The target is a Debye temperature of 373.5 K, within 30.0 K, among 9 crystals of four elements. Each candidate's Debye temperature is calculated in turn with PET-MAD-S 1.6 in UPET 0.3.1.

Below is the volume per atom of each candidate, taken from earlier calculations.

```
candidate  structure  volume per atom (Å³)
Sc2AlGaN4     I4/mmm                 10.18
GaInBSb3        Imm2                 26.68
LiScNCl          R3m                 14.06
Zr3HfTiN5         Cm                 11.58
Nb2W2CN3        P3m1                 10.63
CsKPdF6        F-43m                 18.10
ScAl2GaN4        R3m                  9.29
InCuSeS          R3m                 22.65
ZrMoSiC          R3m                 14.45
```

The choice of candidates rests on earlier results for crystals of four elements: those with a larger volume per atom mostly have a lower Debye temperature.

1. I started with Nb2W2CN3. Its Debye temperature comes out as 607.8 K.
2. That is too high, so the next candidate has a larger volume per atom: ZrMoSiC, at 14.45 Å³. It gives 515.6 K.
3. Too high. I moved to a larger volume per atom with CsKPdF6 (18.10 Å³), which gives 153.8 K.

The search is done and did not find the crystal. Judging from the rule and the three runs made, it should have a volume per atom between 14.45 Å³ and 18.10 Å³, and none of the candidates not yet tried lies between those values. Of what was computed, ZrMoSiC came closest at 515.6 K.